We want the biaxial strain in the (111) plane that brings the maximum zone-centre phonon frequency without LO shift of ZnO (zinc blende) to 347.89 cm⁻¹. A deviation of up to 2.00 cm⁻¹ is accepted. The runs use PBE, in Quantum ESPRESSO. Calculations can be run at -2, -1, 0, +1 and +2 %, and at no other setting.

We start at 0 %. The result is 361.52 cm⁻¹. That is too high. A second point is needed to see the trend. At -2 % the value is 383.27 cm⁻¹. Fit a straight line to the last two points. It meets the target at about +1.3 %. So the next run is at +1 %, the nearest setting, and gives 354.13 cm⁻¹. From the last two runs, a linear estimate gives roughly +1.6 %. The closest setting we can use is +2 %. There the value is 348.68 cm⁻¹. That is close enough to 347.89 cm⁻¹. The search stops after four runs.